The transverse speed of sound of crystals that contain chromium and the choice of a crystal

Here the search runs over 15 crystals that contain chromium. The aim is a transverse speed of sound of 4.3 km/s, within 0.1 km/s, and each candidate is calculated separately with MACE-MPA-0 in MACE.

Before any calculation, we have the mean atomic mass of each candidate, as listed below.

| candidate | structure | mean atomic mass (u) |
|---|---|---|
| CrMoCN | P3m1 | 43 |
| NaCrS2 | R-3m | 35 |
| CrW2As2C | Amm2 | 97 |
| ZrCrN2 | P4/mmm | 43 |
| CrMo2N3 | R-3c | 48 |
| ZrHf2CrN4 | Pmm2 | 70 |
| LiCrAsBr | P3m1 | 53 |
| MnCrS2 | Imm2 | 43 |
| MgCr4CdSe8 | F-43m | 70 |
| ZrCrSiN3 | P3m1 | 36 |
| Cr3Fe3Ni2N2 | P-4m2 | 47 |
| VCrWN3 | P3m1 | 55 |
| Ti4Cr4CN7 | Amm2 | 32 |
| Hf2CrN3 | C2/c | 75 |
| HfCr5CN5 | P3m1 | 43 |

Within crystals that contain chromium, earlier results show a higher mean atomic mass mostly paired with a lower transverse speed of sound, and this is what guides the choice here. First we calculate Hf2CrN3, which gives 2.9 km/s. The result lies below the target. We therefore turn to a crystal with a lower mean atomic mass, namely CrMoCN (43 u), and obtain 4.3 km/s. Its result lies within the tolerance of the target, so this is the crystal sought, found after two runs.